We want the pressure at which Al2Pt (antifluorite) has a volume per atom of 16.59 Å³, with a tolerance of 0.02 Å³. Each run is an LDA calculation in GPAW 26.7.0. Runs can be done at 0, 1.5, 3 and 4.5 GPa, and at no other setting.

The first setting tried is 0 GPa, which gives 16.76 Å³. At this point the result is too high. It is known that pressure lowers the volume per atom. Applying this, the next setting is 3 GPa, and the run gives 16.43 Å³. A linear estimate from the last two runs puts the target near 1.5 GPa. We use the closest available setting, 1.5 GPa. It gives 16.59 Å³. The value is close enough to the target of 16.59 Å³, so no further run is needed.

Here are all the runs from the steps above, in the order in which they were made.

```
pressure (GPa),volume per atom (Å³)
0,16.76
3,16.43
1.5,16.59
```